Here the search runs over 10 single layers that contain selenium. The aim is a minimum direct gap of 1.797 eV, within 0.050 eV, and each candidate is calculated separately with MS2 in GPAW 26.7.0.

For each candidate, the mean nearest-neighbour distance is already known from previous calculations, and the table below gathers them.

```
candidate   mean nearest-neighbour distance (Å)
PtSe2                                      2.50
ScAsTeSe2                                  2.73
ScSbTeSe2                                  2.80
GeSn2Se3S3                                 2.51
GeSb2Se4                                   2.75
HfSeS                                      2.58
InSbSe3                                    2.75
SbAsSe3                                    2.72
ScBiTeSe2                                  2.84
TiSn2Se3S3                                 2.53
```

The choice is guided by what earlier results show for single layers that contain selenium: a larger mean nearest-neighbour distance usually comes with a smaller minimum direct gap. The search starts with ScSbTeSe2. Its minimum direct gap is 0.666 eV. Too low. Following the rule of thumb, we choose TiSn2Se3S3, whose mean nearest-neighbour distance of 2.53 Å is smaller, and find 0.916 eV. The result lies below the target. We therefore turn to a crystal with a smaller mean nearest-neighbour distance, namely PtSe2 (2.50 Å), and obtain 1.790 eV. The search ends with PtSe2, whose value of 1.790 eV is close enough to 1.797 eV. It took three runs.